Among 12 crystals that contain magnesium, I looked for a mean nearest-neighbour distance of 2.5648 Å to within 0.0300 Å, calculating one candidate at a time with r2SCAN in VASP. For every candidate, the mean atomic mass is already known:

```
candidate           mean atomic mass (u)
MgGeSb2 (R3m)                       85.1
MgMn6Ge5Sn (P-6m2)                  64.3
MgBe4Au3 (R3)                       81.4
Mg2SnO4 (I-42d)                     33.0
MgHfTiO5 (Amm2)                     41.3
Mg3Cd3SeS5 (P3m1)                   54.1
MgCd2Se3 (I-4m2)                    81.0
Li2MgSnSe2S2 (Pc)                   47.4
MgTiIn2O6 (P4/mmm)                  39.8
Mg2ZrHfO6 (P4/mmm)                  41.4
Mg2ZnCdO4 (P3m1)                    36.3
LaMg2TaO6 (P4/mmm)                  46.4
```

To pick the next candidate, I leaned on a pattern seen in earlier results for crystals that contain magnesium: where the mean atomic mass is higher, the mean nearest-neighbour distance is mostly larger as well.

The first candidate is Li2MgSnSe2S2, and its mean nearest-neighbour distance comes out as 2.4476 Å.

Since the value is too low, I chose Mg3Cd3SeS5, with a mean atomic mass of 54.1 u, which is higher. The result is 2.4970 Å.

A straight line through the last two results puts the target at a mean atomic mass of about 63.3 u. Of the remaining candidates, MgMn6Ge5Sn comes nearest (64.3 u), and it gives 2.5764 Å.

So this is the crystal the search was meant to find.